## Which of the crystals that contain sodium has the wanted Debye temperature

Question: which of 11 crystals that contain sodium has a Debye temperature of 203.5 K, within 10.0 K? The Debye temperature is calculated with PBE in GPAW, one candidate at a time.

Each candidate's mean nearest-neighbour distance, taken from earlier calculations:

| candidate | structure | mean nearest-neighbour distance (Å) |
|---|---|---|
| Na4Br3F | Pm-3m | 2.91 |
| Na3Li4AgS4 | P-43m | 2.66 |
| KNa3H4 | Pm-3m | 2.55 |
| NaF | rock salt | 2.35 |
| NaBr | rock salt | 3.02 |
| Na2TaNbO6 | P4/mmm | 2.15 |
| Na3As | P6_3/mmc | 2.97 |
| Na2Li4CdCl8 | I4/mmm | 2.67 |
| NaYS2 | R-3m | 2.80 |
| CsNaF2 | R-3m | 2.63 |
| K2NaYF6 | Fm-3m | 2.37 |

Earlier results for crystals that contain sodium show that a larger mean nearest-neighbour distance mostly goes with a lower Debye temperature, which guides the choice.

1. The search starts with Na3As, which gives 266.3 K.
2. To come down, the next choice is NaBr, whose mean nearest-neighbour distance of 3.02 Å is larger. It gives 207.8 K.

This crystal fits the target, so the search stops here.